This search uses r2SCAN in the unnamed plane-wave code to calculate the volume per atom of 10 crystals of space group P-3m1, one at a time, until one comes to 11.4 Å³ within 0.7 Å³. The mean atomic mass of each candidate is already known and is listed below.

```
candidate,mean atomic mass (u)
Ta2VC3,74.81
Ba2Ti3PbO9,51.30
Ti3Mo3C2O4,43.29
ScAl2InO6,30.97
Ti2VC3,30.45
Rb2PdC2,60.28
SiSn5,103.61
SrMg2As2,57.21
Ti4V2CN,39.92
La2S3,74.80
```

The choice is guided by a trend seen earlier for crystals of space group P-3m1: those with a higher mean atomic mass tend to have a larger volume per atom.

1. The search opens with SrMg2As2, and the result is 25.0 Å³.
2. Above target. Next is Ti2VC3, chosen for its lower mean atomic mass (30.45 u), and it gives 9.7 Å³.
3. A straight line through the last two results puts the target at a mean atomic mass of about 33.42 u. Of the crystals left, ScAl2InO6 comes nearest, at 30.97 u, and gives 10.6 Å³.
4. Since the value falls short, we turn to Ti4V2CN, with a higher mean atomic mass of 39.92 u. The result is 13.0 Å³.

The results so far, together with the search rule, narrow the wanted mean atomic mass to between 30.97 u and 39.92 u. Unfortunately, no candidate left to try falls there, so the search ends here. The closest value we saw was 10.6 Å³, for ScAl2InO6.